Which pressure gives CuScO2 (R-3m) the wanted electronic permittivity

The aim is to find the pressure at which CuScO2 (R-3m) has an electronic permittivity of 6.154, to within 0.006. Calculations use PBEsol in VASP 6.6.1. Calculations can be done at 0, 1.5, 3, 4.5 and 6 GPa only, which sets the resolution of the answer.

At 1.5 GPa, the first result is 6.095. The result falls short of the target. To find the direction, we run at 4.5 GPa and obtain 6.155.

Two runs were needed. The final run at 4.5 GPa gives 6.155, which meets the target. Between the calculated points, 6.154 itself would fall at roughly 4.45 GPa.